The aim here is to find the biaxial strain in the (001) plane at which Al3Ga3P2N4 (Cm) has a volume per atom of 12.87 Å³, to within 0.03 Å³, using PET-MAD-S 1.6 in UPET 0.3.1. Runs are only possible at the following settings: -3.6, -2.4, -1.2 and 0 %.

Our first run is at -2.4 % and gives 13.08 Å³. It is well established that stretching a crystal usually gives it more volume. With the current value too high, the sensible next choice is -3.6 %, and it yields 12.89 Å³. With the result inside the tolerance around the target of 12.87 Å³, the search is complete.